## Finding a crystal with a target formation energy among crystals of three elements

The question here is which of 10 crystals of three elements has a formation energy of −1.413 eV/atom, within 0.060 eV/atom. The formation energy was calculated with SevenNet-0 in SevenNet, for one candidate at a time. Below, the candidates are listed together with their mean nearest-neighbour distance from earlier calculations.

| candidate | mean nearest-neighbour distance (Å) |
|---|---|
| Ti5SnAs6 (C2/m) | 2.606 |
| SiTeO4 (Cmmm) | 1.863 |
| YGa3Te4 (I422) | 2.899 |
| Li3AuO3 (P4_2/mnm) | 1.968 |
| TiGe2O6 (C2) | 1.763 |
| ThVB4 (Cmmm) | 2.028 |
| ScCuSi (P-62m) | 2.566 |
| CsTaS3 (P6_3mc) | 2.624 |
| Mg2CdCu (Heusler) | 2.875 |
| Fe2NiPt3 (P2/m) | 2.577 |

The choice is guided by earlier results for crystals of three elements: those with a larger mean nearest-neighbour distance mostly also have a higher formation energy.

The first candidate is YGa3Te4, whose formation energy comes out as −0.523 eV/atom. Since the result is too high, we moved to a smaller mean nearest-neighbour distance and calculated ScCuSi (2.566 Å), obtaining −0.685 eV/atom. The value lies above the target. A crystal with a smaller mean nearest-neighbour distance is therefore next: ThVB4, whose mean nearest-neighbour distance is 2.028 Å. It gives −0.709 eV/atom. Too high a value calls for a smaller mean nearest-neighbour distance. The next candidate is SiTeO4, at 1.863 Å, and it gives −1.548 eV/atom. From the last two results, a straight line suggests a mean nearest-neighbour distance of about 1.890 Å. The nearest candidate still available is Li3AuO3, with 1.968 Å, and its result is −1.385 eV/atom. This crystal is the one we were looking for, and the search ends here.